The question here is at which biaxial strain in the (001) plane the maximum zone-centre phonon frequency without LO shift of ZnCd2SeS2 (I-4m2) reaches 274.8 cm⁻¹, within 0.5 cm⁻¹. We answer it with PET-OMat-S calculations in UPET 0.3.1. The available settings are -1, -0.5, 0, +0.5 and +1 %, and no others can be run.

The first run, at +0.5 %, gives 277.8 cm⁻¹.

The value is too high, but one run does not show the direction. We try -0.5 % next and get 283.0 cm⁻¹.

Drawing a straight line through the last two results puts the target near +1.08 %. We run the closest setting, +1 %, and get 274.8 cm⁻¹.

The target of 274.8 cm⁻¹ is met within the tolerance, and the search ends here.

Below is the complete run log for this search, in the order the runs were made.

| strain (%) | max. phonon at Γ, no LO shift (cm⁻¹) |
|---|---|
| 0.5 | 277.8 |
| -0.5 | 283.0 |
| 1 | 274.8 |